The aim is to identify the pressure for which Cs2O (R-3m) exhibits a volume per atom of 27.5 Å³ within 0.5 Å³. The calculations employ PET-OMat-S as implemented in UPET. The available runs are restricted to settings of 0, 2, 4 and 6 GPa.

At 0 GPa, the first result is 36.5 Å³. The value obtained so far is too high. Since pressure lowers the volume per atom, the next run used 2 GPa, which gave 31.3 Å³. A straight line through the last two runs reaches the target at approximately 3.5 GPa. The nearest available setting, 4 GPa, gives 28.9 Å³. A linear estimate from the last two runs gives about 5.2 GPa. The nearest setting that can be used is 6 GPa, yielding 27.3 Å³. This value lies within the tolerance, and the search therefore ends after four runs.